Searching crystals that contain platinum for a wanted formation energy

We look among 11 crystals that contain platinum for one with a formation energy of -0.838 eV/atom, within 0.030 eV/atom. Each candidate is calculated separately with rev-vdW-DF2 in VASP 6.6.1.

The mean atomic mass is already known for every candidate and is listed below.

| candidate | mean atomic mass (u) |
|---|---|
| CrPtTeS (R3m) | 101.7 |
| PtSnPbC (P3m1) | 133.3 |
| PtSe2 (CdI2 type) | 117.7 |
| NiPtSi2 (Pmc2_1) | 77.5 |
| HfPtS4 (P3m1) | 83.6 |
| ZrPtSe4 (P2_1/m) | 100.4 |
| HfPt2SnSe8 (P2/m) | 109.9 |
| PtSbTe3 (R-3m) | 139.9 |
| Pt2SnSb2Te6 (R3m) | 138.0 |
| Pt3Te2Se2S2 (P3m1) | 118.1 |
| V2PtSnSe8 (P3m1) | 87.3 |

Among crystals that contain platinum, a higher mean atomic mass has so far mostly gone with a higher formation energy. This guides the choice of the next candidate.

We start with PtSe2 and obtain -0.378 eV/atom. That is too high, so the next candidate has a lower mean atomic mass: ZrPtSe4, with 100.4 u. It gives -0.839 eV/atom. We have found the crystal we were looking for, after two runs.